**Matching a wanted strain normal to the plane in Ti (hcp) by changing the biaxial strain in the (0001) plane**

I search for the biaxial strain in the (0001) plane that gives Ti (hcp) a strain normal to the plane of -1.29 %, within 0.10 %. The runs use MEAM in LAMMPS. I can run the calculations at -1.6, -0.8, +0.8 and +1.6 % and at no other settings.

I start at +0.8 % and get -0.64 %. At this point the result is too high, and a crystal that is stretched in a plane usually gets thinner across it. That points to +1.6 %, and the run there gives -1.29 %. This meets the target -1.29 % within the tolerance, so no further runs are needed.